Picking a crystal with a given effective hole mass from crystals that contain magnesium

Using PBE in VASP, we calculate the effective hole mass of 14 crystals that contain magnesium one by one until one comes within 0.08 mₑ of 2.22 mₑ.

The table below lists the minimum direct gap for each candidate, as found in earlier calculations.

```
candidate           minimum direct gap (eV)
Mg2Zn3Te4Se (R3m)                      0.61
Mg3ZnTe3Se (R3m)                       1.68
MgPbTeSe (P3m1)                        1.85
Mg2HfSnO6 (P4/mmm)                     1.14
MgZrB2O6 (R-3)                         4.30
MgCd2SnS4 (Pmm2)                       1.74
MgZn5O6 (P-4m2)                        0.94
MgZnCd2S4 (I-4)                        1.76
Mg3Cd3Te5Se (P3m1)                     1.16
MgZnAl4O8 (Cm)                         3.27
MgSnO3 (R32)                           2.28
Mg2ZnCdS4 (P3m1)                       1.92
MgCd3Te4 (Amm2)                        0.92
MgSn2PbO6 (R3)                         2.22
```

For crystals that contain magnesium, earlier results suggest that the minimum direct gap and the effective hole mass tend to rise together: a larger minimum direct gap mostly means a larger effective hole mass. That guides which candidate to try.

1. First up is MgZn5O6, with an effective hole mass of 0.57 mₑ.
2. Too low, so the next candidate should have a larger minimum direct gap. We take MgSnO3 (2.28 eV) and get 2.19 mₑ.

This is close enough to the target of 2.22 mₑ, so the search ends with this crystal after two runs.